The aim is to find which of 10 crystals with the Heusler structure has a Fermi velocity of 3.676 ×10⁵ m/s, within 0.100 ×10⁵ m/s. The Fermi velocity is calculated for one candidate at a time with TPSS in VASP 6.6.1. The calculations used crystal structures relaxed with PBE. The following table gives the known mean atomic mass of every candidate.

| candidate | mean atomic mass (u) |
|---|---|
| VCo2Si | 49.2 |
| LiNi2Sn | 60.8 |
| VNi2Sn | 71.8 |
| MnNi2Sn | 72.8 |
| MnCo2Si | 50.2 |
| CrCo2Si | 49.5 |
| FeCo2Si | 50.4 |
| RbTl2Bi | 175.8 |
| Ni2CuSn | 74.9 |
| Co2RuSi | 61.8 |

Among crystals with the Heusler structure, a higher mean atomic mass has mostly gone together with a higher Fermi velocity in earlier results, and the choice was made accordingly.

The first candidate is Ni2CuSn, with a Fermi velocity of 6.138 ×10⁵ m/s.

Too high a value calls for a lower mean atomic mass. The next candidate, CrCo2Si with 49.5 u, gives 2.215 ×10⁵ m/s.

A straight line through the last two results puts the target at a mean atomic mass of about 59.0 u. Of the crystals left, LiNi2Sn comes nearest, at 60.8 u, and gives 5.249 ×10⁵ m/s.

From the last two results, a linear estimate gives roughly 54.9 u for the mean atomic mass. The candidate left that comes nearest is FeCo2Si (50.4 u). It gives 3.621 ×10⁵ m/s.

The search ends here, as this crystal fits the target. In total, four runs were made.